The goal is an elastic constant C33 of 361.10 GPa, within 10.00 GPa, found among 11 crystals of space group P4/mmm. The elastic constant C33 of each candidate is calculated in turn with SevenNet-0 in SevenNet 0.13.0.

Here is the mean nearest-neighbour distance of each candidate, from earlier calculations.

```
candidate   mean nearest-neighbour distance (Å)
Al2Pt8Te                                   2.72
TaNbCo6                                    2.57
K4HBr3                                     3.18
CrMoO6                                     1.87
Mn2FePd9                                   2.76
AgHg2N                                     2.27
Cs6IBrO2                                   3.18
HfNbCr2Mo4                                 2.73
Al2NiRh                                    2.56
AlAuPd6                                    2.75
Al2CoRh                                    2.52
```

For crystals of space group P4/mmm, the mean nearest-neighbour distance and the elastic constant C33 have mostly moved in opposite directions in earlier results. So we pick candidates with that in mind.

We start with TaNbCo6 and get 279.48 GPa. The value falls short, so we pick AgHg2N, with a smaller mean nearest-neighbour distance of 2.27 Å. Its result is 72.27 GPa. With AgHg2N the result moved further from the target, so the mean nearest-neighbour distance is only a rough guide. We continue. Since the result is too low, we turn to CrMoO6, which has a smaller mean nearest-neighbour distance (1.87 Å). It gives 358.32 GPa. This is the one. No further candidates are needed.